The aim is to find, among 13 crystals of space group P-4m2, one with a minimum direct gap of 0.69 eV within 0.08 eV. Candidates are calculated one after the other with PBE in GPAW 26.7.0.

The volume per atom of each candidate, known from earlier calculations, is listed below.

```
candidate  volume per atom (Å³)
Hf2TiGeO8                 10.83
SiGe3                     22.98
ZrHf2TiO8                 11.07
B2SbP                     14.75
SiC3                       8.08
GaInP2                    23.71
ZrHf3O8                   11.36
ZrTiO4                    10.81
CdZnS2                    22.88
Pb2TeSe                   44.69
ZrSiO4                    10.49
MgZnTe2                   31.82
In4AsP3                   27.08
```

The choice is guided by earlier results for crystals of space group P-4m2, in which a larger volume per atom mostly coincides with a smaller minimum direct gap.

1. A first calculation for ZrHf2TiO8 gives 2.32 eV.
2. This lies above the target. With its larger volume per atom of 27.08 Å³, In4AsP3 is calculated next and gives 0.19 eV.
3. A linear estimate from the last two results places the target near a volume per atom of 23.32 Å³. The closest remaining candidate is SiGe3, at 22.98 Å³, with 0.41 eV.
4. From a straight line through the two latest results, the target corresponds to a volume per atom of roughly 17.76 Å³. Among the remaining crystals, B2SbP (14.75 Å³) is closest. Its result is 0.70 eV.

This crystal meets the target of 0.69 eV within the tolerance, and the search stops.